## Adjusting the biaxial strain in the (0001) plane to reach a target mean nearest-neighbour distance in BN (P6_3/mmc)

At which biaxial strain in the (0001) plane does the mean nearest-neighbour distance of BN (P6_3/mmc) reach 1.48 Å? We allow a tolerance of 0.01 Å and find the answer with optB88-vdW calculations in SIESTA. Before we look for an answer, keep in mind that calculations can only be run at a fixed set of settings, namely 0, +1.2, +2.4 and +3.6 %.

We begin at +3.6 %. This first run gives 1.52 Å. At this point the result is too high. Here a basic fact helps us: stretching a crystal usually moves its atoms apart. Following it, we choose +1.2 % for the next run and obtain 1.48 Å. This is within the tolerance, so we stop. In total the search needed two runs.